Using r2SCAN in GPAW, we calculate the formation energy of 14 crystals that contain tantalum one by one until one reaches -3.48 eV/atom within 0.10 eV/atom.

For every candidate, we know the mean atomic mass in advance, as the table shows.

| candidate | structure | mean atomic mass (u) |
|---|---|---|
| ZrTaSiGe | Pmmm | 93.2 |
| ScTaO4 | I4_1/a | 48.3 |
| TaVO4 | I4_1md | 49.3 |
| TaNbN2 | Pm | 75.5 |
| TaVW2 | Pmmm | 149.9 |
| TaMo3N4 | P2/m | 65.6 |
| YTaPb2O6 | Pmm2 | 78.0 |
| TaMoCN | P-6 | 75.7 |
| LaYTaNbO8 | P2 | 52.5 |
| HfTaC2 | Pm | 95.9 |
| Zr4Ta2NiGe2 | Amm2 | 103.4 |
| TaNbMo6 | P4/mmm | 106.2 |
| Ta3MoO6 | R3 | 73.5 |
| ZrTaNbSi6 | P2 | 59.3 |

The choice follows a trend in earlier results for crystals that contain tantalum: a higher mean atomic mass usually comes with a higher formation energy. For TaNbMo6, the first candidate, we obtain a formation energy of -0.11 eV/atom. The result exceeds the target. We therefore pick ScTaO4, whose mean atomic mass is lower at 48.3 u, and obtain -3.42 eV/atom. This crystal is the one the search looks for, so it ends here.